**Finding the biaxial strain in the (100) plane that gives Ba2LaNbO6 (C2/m) a target band gap**

This search asks at which biaxial strain in the (100) plane the band gap of Ba2LaNbO6 (C2/m) reaches 2.962 eV, within 0.007 eV. PBEsol calculations in SIESTA answer it. Before these calculations, we relax all crystal structures with PBE. A run is possible at -1, 0, +1 and +2 %, and at no setting in between or beyond.

A first run at +1 % returns 2.946 eV.
Since the value is too low and one run gives no direction, the next run goes to +2 %. It returns 2.904 eV.
The direction is wrong. A run on the opposite side, at 0 %, gives 2.981 eV.
Between 0 % and +1 % the result passes the target of 2.962 eV, but both values stay outside the tolerance and no further setting is available. The best result is 2.946 eV, at +1 %. A straight line through the two results reaches the target at about +0.5 %.

This table collects the runs described so far and keeps their order of execution.

```
strain (%)  band gap (eV)
1                   2.946
2                   2.904
0                   2.981
```